The question addressed here is at which strain along [001] under uniaxial stress the uniaxial stress of SnO2 (rutile) reaches −4.9 GPa, within 1.0 GPa. It is answered by LDA calculations in CP2K. Within the present scheme, calculations are possible exclusively at -3, -1.5, +1.5 and +3 %.

At +3 %, the first calculation yields 9.0 GPa. The current value is too high. It is known that more stretching needs more tensile stress. The search therefore moves to +1.5 %, which yields 4.7 GPa. A straight line through the last two runs reaches the target at about −1.8 %. The nearest available setting, −1.5 %, gives −5.1 GPa. This value meets the target of −4.9 GPa within the tolerance, and no further run is needed.